The question here is which thickness of a film with (001) faces brings the mean nearest-neighbour distance of Na3SbS4 (I-43m) to 2.5573 Å, within 0.0004 Å. We answer it with PBEsol calculations in VASP. The possible settings are 7.1, 10.7, 14.2 and 17.8 Å. Runs at other values are not an option.

The first run, at 10.7 Å, gives 2.5560 Å.
That is too low, and a single run does not show which way to go, so the next run is at 17.8 Å. It gives 2.5576 Å.
This meets the target of 2.5573 Å within the tolerance, so no further runs are needed. In all, the search took two runs.